## ScS (rock salt): adjusting biaxial strain in the (111) plane to reach a wanted Fermi velocity

To see at which biaxial strain in the (111) plane ScS (rock salt) attains a Fermi velocity of 7.38 ×10⁵ m/s, within 0.01 ×10⁵ m/s, we run a sequence of calculations with r2SCAN in the unnamed plane-wave code. The calculations are limited to a fixed set of settings, namely 0, +1, +2 and +3 %, and no values in between are available.

The first run, at 0 %, gives 7.50 ×10⁵ m/s. With the first run at one end of the range and its value too high, there is only one direction left to search. +1 % comes next and yields 7.38 ×10⁵ m/s. This result is within the tolerance, so the search is finished.